## Finding the biaxial strain in the (001) plane that gives a target density for K3TaO8 (I-42m)

Calculations with r2SCAN in VASP were used to find the biaxial strain in the (001) plane at which the density of K3TaO8 (I-42m) is 3.882 g/cm³, within 0.009 g/cm³. The setting can only take the values -1.6, -0.8, 0, +0.8 and +1.6 %.

A first run at 0 % yields 3.924 g/cm³. The last value is too high, and stretching a crystal usually lowers its density. The next setting is therefore +1.6 %, with a result of 3.841 g/cm³. From a linear estimate the target lies at about +0.81 %, so next is +0.8 %, the closest available. It gives 3.885 g/cm³. So +0.8 % is the answer, giving 3.885 g/cm³ against a target of 3.882 g/cm³, after three runs.